**Crystals of space group P4/nmm that contain antimony with a chosen formation energy**

This entry searches 8 crystals of space group P4/nmm that contain antimony for one with a formation energy of -0.1666 eV/atom, within 0.0400 eV/atom. Each candidate is calculated in turn with MACE-MPA-0 in MACE.

Here are the candidates together with their volume per atom, as found in earlier calculations.

| candidate | volume per atom (Å³) |
|---|---|
| NaZnSb | 25.3 |
| MgAgSb | 22.8 |
| LiAuSb | 23.1 |
| CrSbN | 15.7 |
| PaSb2 | 27.3 |
| LaPd2Sb2 | 23.3 |
| MoSbN | 17.3 |
| SrCu2Sb2 | 23.0 |

For crystals of space group P4/nmm that contain antimony, earlier results point to a simple pattern: the volume per atom and the formation energy tend to move in opposite directions. A larger volume per atom mostly means a lower formation energy, and the choice follows from that. Starting with CrSbN, the calculation gives 0.4846 eV/atom. That is too high, so the next candidate has a larger volume per atom: MgAgSb, with 22.8 Å³. It gives -0.1430 eV/atom. That matches -0.1666 eV/atom within the tolerance, so this crystal is the one sought, found after two runs.